## The band gap of crystals that contain nitrogen and a search for a chosen value

I tried to identify which of 13 crystals that contain nitrogen has a band gap matching 0.703 eV within 0.080 eV. For this I ran LDA calculations in GPAW 26.7.0, one candidate at a time. The atomic positions and cell shapes come from a relaxation that I had done before with PBEsol.

The candidates and their known mean atomic mass are given in the following table.

```
candidate         mean atomic mass (u)
Sc3AlN4 (P-6m2)                   27.2
ZrSiGe4N8 (R3m)                   37.3
Zr4Hf2CN5 (P3m1)                  67.0
Ga4InN5 (I-4)                     46.4
Zr4HfN5 (Immm)                    61.3
ZrHf3Ti2N6 (Pm)                   67.2
Al4GaInN6 (Cm)                    31.4
Zr3HfTiN5 (Imm2)                  57.0
AlInB6N8 (Cm)                     19.9
LiAgGeN2 (P-4m2)                  43.1
Hf5N5O2 (C2/m)                    82.9
YAl2Ga4InN8 (Pm)                  40.5
Ti2N2O (Cmc2_1)                   27.9
```

I chose the next candidate based on earlier results for crystals that contain nitrogen, where a higher mean atomic mass usually comes with a smaller band gap.

I started with AlInB6N8, which gave 1.903 eV.

The value was too high. I therefore picked LiAgGeN2, with a higher mean atomic mass of 43.1 u, and got 0.000 eV.

The straight line through the two most recent results meets the target at a mean atomic mass of about 34.5 u. The nearest candidate still left was ZrSiGe4N8 (37.3 u), which gave 1.857 eV.

A straight line through the last two results puts the target at a mean atomic mass of about 40.9 u. Of the candidates left, YAl2Ga4InN8 (40.5 u) comes nearest, and it gave 1.534 eV.

In the end, the search gave no crystal in the range I needed. My results and the search rule placed the wanted mean atomic mass between 40.5 u and 43.1 u, and none of the candidates still open to me has a value there. The nearest result I obtained belongs to LiAgGeN2, with 0.000 eV.